Among 13 crystals that contain indium, I search for a Grüneisen parameter of 1.203 within 0.060, using PBEsol in VASP for one candidate after another.

The bulk modulus of each candidate is known from earlier calculations and is listed below.

| candidate | structure | bulk modulus (GPa) |
|---|---|---|
| GaIn2SbAs2 | I-4m2 | 53.3 |
| InAgS2 | I-42d | 63.0 |
| In2HgSe4 | I-4 | 29.0 |
| AlIn2AsP2 | I-4m2 | 69.0 |
| ScInN2 | P-4m2 | 141.0 |
| GaInO3 | P6_3/mmc | 186.1 |
| In2Se3 | R-3c | 64.3 |
| LiInO2 | I4_1/amd | 101.6 |
| VInFe2 | Heusler | 215.8 |
| AlIn3As4 | P-4m2 | 58.8 |
| InPt3 | Cu3Au type | 229.4 |
| YScInN3 | P3m1 | 186.5 |
| Al3InP4 | P-43m | 81.6 |

Earlier results for crystals that contain indium show that those with a higher bulk modulus mostly have a larger Grüneisen parameter. I used this to choose among the candidates.

The first candidate is Al3InP4, with a Grüneisen parameter of 0.494. The result is too low. I move to a higher bulk modulus and try GaInO3 (186.1 GPa), which gives 1.161. So this crystal is the one I was looking for, found after two runs.